At what strain along [100] under uniaxial stress does ZrNbSnPbO6 (Imm2) have a volume per atom of 14.68 Å³, within 0.01 Å³? SevenNet-l3i5 runs in SevenNet are used to find out. The available settings are -1.5, 0, +1.5 and +3 %, and nothing in between can be run.

Starting at 0 % yields 14.63 Å³. So far the result is too low, and stretching a crystal usually gives it more volume. That points to +3 %, which gives 14.74 Å³. The last two results, joined by a straight line, point to about +1.4 %. At +1.5 %, the closest setting, the value is 14.68 Å³. Here the search ends, since the result is within the tolerance.

For reference, the runs in the order they were carried out:

| strain (%) | volume per atom (Å³) |
|---|---|
| 0 | 14.63 |
| 3 | 14.74 |
| 1.5 | 14.68 |